**Selection of a crystal by density from crystals of space group P6/mmm**

This search looked for a density of 7.6 g/cm³, within 0.2 g/cm³, among 9 crystals of space group P6/mmm. The density was computed candidate by candidate with PBE in VASP 6.6.1.

The table below gives the known mean atomic mass of every candidate.

```json
[
  {"candidate": "CaHf3O2", "mean atomic mass (u)": 101.26},
  {"candidate": "Ni2Ge", "mean atomic mass (u)": 63.34},
  {"candidate": "Be6S", "mean atomic mass (u)": 12.30},
  {"candidate": "InSe2", "mean atomic mass (u)": 90.92},
  {"candidate": "B3As2", "mean atomic mass (u)": 36.45},
  {"candidate": "MgHf2O", "mean atomic mass (u)": 99.32},
  {"candidate": "BaBi2O3", "mean atomic mass (u)": 100.55},
  {"candidate": "HfTeO4", "mean atomic mass (u)": 61.68},
  {"candidate": "ScBi2", "mean atomic mass (u)": 154.31}
]
```

Earlier data on crystals of space group P6/mmm linked a higher mean atomic mass with a higher density in most cases. This relation, limited to crystals of space group P6/mmm, directed the search.

1. The first calculation, for BaBi2O3, returned 8.6 g/cm³.
2. The result lay above the target. The next candidate, InSe2, had a lower mean atomic mass (90.92 u) and gave 5.9 g/cm³.
3. From the last two points, a straight line gave about 96.98 u for the mean atomic mass at the target. MgHf2O, with 99.32 u, was nearest among those left and gave 7.7 g/cm³.

The search ended with MgHf2O, which gave 7.7 g/cm³ and met the target.